Which of 13 crystals that contain boron has a band gap of 1.6 eV, within 0.2 eV? The band gap is calculated for one candidate at a time, with MS2 in GPAW 26.7.0. The geometries were taken from an earlier relaxation with rev-vdW-DF2. Below, the mean atomic mass, already known for every candidate, is listed.

| candidate | structure | mean atomic mass (u) |
|---|---|---|
| AlB3SbN3 | Imm2 | 28 |
| BN | R3m | 12 |
| B2TeC | P3m1 | 40 |
| BSb | P6_3/mmc | 66 |
| BN | zinc blende | 12 |
| BAs | P6_3/mmc | 43 |
| BN | wurtzite | 12 |
| AlBAsN | P3m1 | 32 |
| InBAsN | P3m1 | 54 |
| AlB3PN3 | Imm2 | 17 |
| BN | P6_3/mmc | 12 |
| BN | rock salt | 12 |
| AlB2N3 | P3m1 | 15 |

Earlier results for crystals that contain boron show that those with a higher mean atomic mass mostly have a smaller band gap. This was used to guide the choice of candidates.

The search begins with BN (wurtzite), which gives 5.7 eV. With the result too high, BAs is taken next, as its mean atomic mass of 43 u is higher. It gives 0.0 eV. A straight line through the last two results puts the target at a mean atomic mass of about 34 u. Of the remaining candidates, AlBAsN comes closest (32 u), and it gives 0.0 eV. With the result too low, AlB3PN3 is taken next, as its mean atomic mass of 17 u is lower. It gives 1.5 eV. The target of 1.6 eV is matched within the tolerance by this crystal, and the search was closed after four runs.